Finding a crystal of chosen maximum zone-centre phonon frequency without LO shift among crystals of space group R-3m

The aim is to find, among 12 crystals of space group R-3m, one with a maximum zone-centre phonon frequency without LO shift of 485.08 cm⁻¹, to within 20.00 cm⁻¹. The maximum zone-centre phonon frequency without LO shift is calculated with PBEsol in Quantum ESPRESSO 7.5, one candidate at a time.

The table sets out the bulk modulus of every candidate, as known from earlier calculations.

| candidate | bulk modulus (GPa) |
|---|---|
| Pb2SeS | 57 |
| RbScSe2 | 43 |
| YOF | 144 |
| InAuS2 | 67 |
| AlAg | 105 |
| MgCN2 | 102 |
| NaPt2S3 | 40 |
| LiYS2 | 52 |
| KLaS2 | 41 |
| CsLaS2 | 40 |
| ZrTaC2 | 289 |
| RbLaS2 | 41 |

Among crystals of space group R-3m, a higher bulk modulus has mostly gone with a higher maximum zone-centre phonon frequency without LO shift in earlier results. The choice follows this. First comes RbLaS2. Its maximum zone-centre phonon frequency without LO shift is 237.38 cm⁻¹. Too low, so the search moves to a higher bulk modulus and takes InAuS2, with 67 GPa. The result is 420.41 cm⁻¹. That is too low. The next candidate has a higher bulk modulus: AlAg (105 GPa), which gives 328.05 cm⁻¹. Contrary to the rule of thumb, the result for AlAg moves away from the target, so the bulk modulus is only a rough guide. The search continues. As the value is below the target, YOF is chosen next for its higher bulk modulus of 144 GPa. It yields 482.75 cm⁻¹. The result is close enough to the target, and the search among crystals stops here.